Target band gap of CdI2 (single layer) and the biaxial strain in its plane that yields it

For CdI2 (single layer), we vary the biaxial strain in its plane until the band gap matches 2.497 eV within 0.009 eV. All runs use PBE in FLEUR. Before computing these values, we optimize the structures with PBEsol. The available settings are limited to -0.8, 0, +0.8 and +1.6 %.

At 0 %, the first calculation yields 2.514 eV. The value exceeds the target. To find the direction, we run a second calculation at +1.6 %, which gives 2.578 eV.

The last two runs define a straight line that meets the target at about -0.42 %. We therefore calculate at -0.8 %, the nearest option, which gives 2.468 eV. No setting meets the tolerance. The target of 2.497 eV lies between the results for -0.8 % and 0 %, which are neighbouring settings, but neither result falls within the tolerance. The closer of the two is 0 %, with 2.514 eV. A linear interpolation between the two results reaches the target at about -0.30 %.